Screening crystals that contain titanium for a given band gap

Which of 13 crystals that contain titanium has a band gap of 1.91 eV, within 0.09 eV? We answer this by calculating the band gap of one candidate after another with LDA in ABINIT. Earlier calculations provide the formation energy of each candidate, listed as follows.

| candidate | structure | formation energy (eV/atom) |
|---|---|---|
| Ti2Fe | I4/mcm | -0.25 |
| TiNbMo2 | Heusler | -0.12 |
| ZrTi3O8 | P2/m | -3.48 |
| ZrTiPb2O6 | P4mm | -2.70 |
| ZrTiN2 | P-6m2 | -2.07 |
| Ti2TaC2N | P-3m1 | -1.33 |
| HfTiC2 | P4/mmm | -0.96 |
| Ba2ZrTiO6 | P4/mmm | -3.58 |
| ZrTiCd2S2O4 | I4mm | -2.10 |
| TiWN2 | P-6m2 | -1.48 |
| ZrHf2TiO8 | P-42m | -3.82 |
| SrCaTi2O6 | Imm2 | -3.56 |
| Zr2Hf2TiN5 | I4mm | -2.20 |

The choice of candidates follows a trend from earlier results for crystals that contain titanium: a higher formation energy mostly comes with a smaller band gap. For ZrTiCd2S2O4, the first candidate, the band gap comes out as 0.59 eV. This is below the target, so a crystal with a lower formation energy is next: SrCaTi2O6, with -3.56 eV/atom. It gives 2.25 eV. A straight line through the two most recent results meets the target at a formation energy near -3.26 eV/atom. The nearest remaining candidate, ZrTi3O8 with -3.48 eV/atom, gives 2.02 eV. Being above the target, the result calls for a higher formation energy. The next candidate, ZrTiPb2O6 at -2.70 eV/atom, gives 1.67 eV. The results indicate that the wanted crystal should have a formation energy between -3.48 eV/atom and -2.70 eV/atom, in line with the rule used to select candidates. None of the candidates not yet computed lies in this range. The closest value obtained was 2.02 eV, for ZrTi3O8, with 1.91 eV as the target. The search comprised four runs in total.